Finding the pressure that gives MnAl2CoPt4 (R-3m) the wanted lattice parameter c

At which pressure does the lattice parameter c of MnAl2CoPt4 (R-3m) reach 20.9505 Å, within 0.0300 Å? We answer this with calculations using PBEsol in VASP 6.6.1. Only the settings 0, 5, 10 and 15 GPa can be used for the runs, so we have to pick from this list.

At 0 GPa, the first calculation gives 21.0329 Å. The current result is too high. We can use what we know, namely that pressure usually shortens the lattice parameters, to pick 5 GPa as the next setting. It gives 20.8692 Å. No setting hits the target of 20.9505 Å. It falls between the results for 0 GPa and 5 GPa, which sit next to each other, yet both miss by more than the tolerance. The nearest result comes from 5 GPa: 20.8692 Å. Drawing a straight line between the two gives an estimate of about 2.5 GPa.